**Screening crystals with the Heusler structure to match a target shear modulus**

In this example we had 9 crystals with the Heusler structure and wanted to find one with a shear modulus of 88 GPa, within 3 GPa. We calculated the shear modulus with r2SCAN in the unnamed code, one candidate at a time. The volume per atom of each candidate was already known from earlier calculations. We listed these values in the table below.

```
candidate,volume per atom (Å³)
LiPd2Ge,13.7
Mg2ZnAg,17.7
TiAlRu2,13.9
Ac2ZnHg,31.4
LiCo2Sn,12.7
TiBeCo2,10.6
CrGaCo2,11.4
MnCo2Sb,13.3
MnNi2Sn,13.6
```

Among crystals with the Heusler structure, a larger volume per atom had mostly gone together with a lower shear modulus in earlier results. This pattern helped us decide which candidate to try. Our first calculation was for LiPd2Ge, which gave 30 GPa. We were below the target. Following the rule of thumb, we tried TiBeCo2, whose volume per atom of 10.6 Å³ is smaller. The result was 126 GPa. Using a linear estimate from the last two results, we expected the target at a volume per atom of about 11.8 Å³. Among the remaining candidates, CrGaCo2 was nearest, at 11.4 Å³. It gave 94 GPa. We were above the target. Following the rule of thumb, we tried MnCo2Sb, whose volume per atom of 13.3 Å³ is larger. The result was 88 GPa. Its result fell within the tolerance of the target, and we ended the search after four runs.